Here we search for the strain along [001] under uniaxial stress that brings the volume per atom of SrTi2PbO6 (I4mm) to 12.551 Å³ within 0.008 Å³, using MACE-MPA-0 in MACE. Only -2.25, -1.5, -0.75 and 0 % can be chosen as settings for a run.

We start at 0 % and obtain 12.716 Å³. So far the result is too high. We know that stretching a crystal usually gives it more volume, and this tells us which side to move to. The next setting is −0.75 %, and it gives 12.661 Å³.

A linear estimate from the last two runs puts the target near −2.25 %. We run at −2.25 %, the closest available setting, and get 12.552 Å³. Since this lies within the tolerance, we stop here.

Here are the runs from this section once more, in the order in which they were done.

| strain (%) | volume per atom (Å³) |
|---|---|
| 0 | 12.716 |
| −0.75 | 12.661 |
| −2.25 | 12.552 |